### Finding the biaxial strain in the (001) plane that gives SiC3 (P-4m2) a set in-plane stress

The in-plane stress of SiC3 (P-4m2) depends on the biaxial strain in the (001) plane. We look for the setting that gives −6.9 GPa, within 1.0 GPa. Each run uses rSCAN in VASP 6.6.1. Our data set gives results at -2, -1, +1 and +2 % only.

We start at +2 %. The result is 11.8 GPa. Physics points the way here: more stretching needs more tensile stress. With the value too high, we pick −1 %. The result is −6.7 GPa. This lies within the tolerance of the target, so the search ends.